Screening crystals that contain hafnium for a target formation energy

The task is to find, among 9 crystals that contain hafnium, one with a formation energy of -1.7519 eV/atom, within 0.1000 eV/atom. Candidates are calculated one after another with LDA in GPAW 26.7.0. The table below gives the mean nearest-neighbour distance for each candidate, taken from earlier calculations.

| candidate | mean nearest-neighbour distance (Å) |
|---|---|
| HfInRh2 (Heusler) | 2.753 |
| HfTi2VO8 (P2) | 1.905 |
| Zr3HfO8 (C222) | 2.040 |
| HfVSi2 (Pmn2_1) | 2.466 |
| CaHfSi2 (Amm2) | 2.590 |
| ZrHfO4 (P-4m2) | 2.054 |
| SrHfN2 (R-3m) | 2.316 |
| HfS2 (P6_3/mmc) | 2.529 |
| ZrHf2NbO8 (Pmm2) | 2.045 |

Among crystals that contain hafnium, a larger mean nearest-neighbour distance has mostly gone with a higher formation energy in earlier results. This guides which candidate to try next.

The first candidate is ZrHfO4, and its formation energy comes out as -3.8713 eV/atom. The value is too low. HfS2, whose mean nearest-neighbour distance is larger at 2.529 Å, comes next and gives -1.4950 eV/atom. We next take HfVSi2, whose mean nearest-neighbour distance of 2.466 Å is closest to the linear estimate of 2.478 Å from the last two results. It gives -0.6480 eV/atom. The result for HfVSi2 moved away from the target, against the rule of thumb, so the mean nearest-neighbour distance is not the only factor. We continue the search. Because the last result is too high, the next choice is SrHfN2, a crystal with a smaller mean nearest-neighbour distance (2.316 Å). It gives -1.7200 eV/atom. This crystal therefore meets the target of -1.7519 eV/atom, and the search is complete.